Biaxial strain in the (010) plane as a handle on the in-plane stress of Cu5AgPt2 (Cmmm)

For Cu5AgPt2 (Cmmm), we want the biaxial strain in the (010) plane that gives an in-plane stress of 1.9 GPa within 0.2 GPa. Calculations with PBE in SIESTA 5.4.2 settle this. Keep in mind that runs can be done only at -1.5, -0.75, +0.75 and +1.5 %.

Our first run is at -0.75 %. It yields -0.9 GPa. The current result is too low. We know that more stretching needs more tensile stress, so we move to +0.75 %, and the value there is 1.0 GPa.

A straight line through the last two runs reaches the target at about +1.46 %. The nearest available setting is +1.5 %, which gives 1.8 GPa. This meets the target of 1.9 GPa within the tolerance, so no further runs are needed. In total the search took three runs.